**Selecting from crystals with the cubic perovskite structure that contain oxygen by elastic constant C12**

Which of 10 crystals with the cubic perovskite structure that contain oxygen has an elastic constant C12 of 79 GPa, within 2 GPa? We compute the elastic constant C12 one candidate at a time with PBE in VASP 6.6.1.

The table lists the mean nearest-neighbour distance of each candidate, taken from earlier calculations.

| candidate | mean nearest-neighbour distance (Å) |
|---|---|
| CaTaO3 | 2.179 |
| CrPbO3 | 2.101 |
| BaIrO3 | 2.210 |
| SrTiO3 | 2.134 |
| ScInO3 | 2.201 |
| MgTaO3 | 2.166 |
| GeSnO3 | 2.196 |
| SrSnO3 | 2.226 |
| MgTiO3 | 2.077 |
| SrZrO3 | 2.260 |

Following earlier results for crystals with the cubic perovskite structure that contain oxygen, in which a larger mean nearest-neighbour distance mostly came with a lower elastic constant C12, the choice is made accordingly.

Starting with SrZrO3, the elastic constant C12 comes out as 73 GPa.

Since the value is too low, we pick BaIrO3 with its smaller mean nearest-neighbour distance (2.210 Å) and obtain 134 GPa.

Since the value is too high, we pick SrSnO3 with its larger mean nearest-neighbour distance (2.226 Å) and obtain 75 GPa.

The search ends without a match. The results so far and the search rule put the wanted mean nearest-neighbour distance between 2.210 Å and 2.226 Å, and no untried candidate falls in that range. The closest result was that of SrSnO3, at 75 GPa.